Strain along [0001] under uniaxial stress as a control on the transverse strain of Co2Ni2PdPt (P3m1)

Which strain along [0001] under uniaxial stress gives Co2Ni2PdPt (P3m1) a transverse strain of 0.46 %, within 0.04 %, is the question here, and calculations with SevenNet-0 in SevenNet settle it. Only the settings -1.6, -0.8, +0.8 and +1.6 % enter the calculations, so the answer must come from among them.

The first run, at -0.8 %, gives 0.21 %.

The current result is too low, and a crystal that is stretched in one direction usually shrinks across it. The next run therefore uses -1.6 % and yields 0.45 %.

This is within the tolerance of the target value, so the search ends.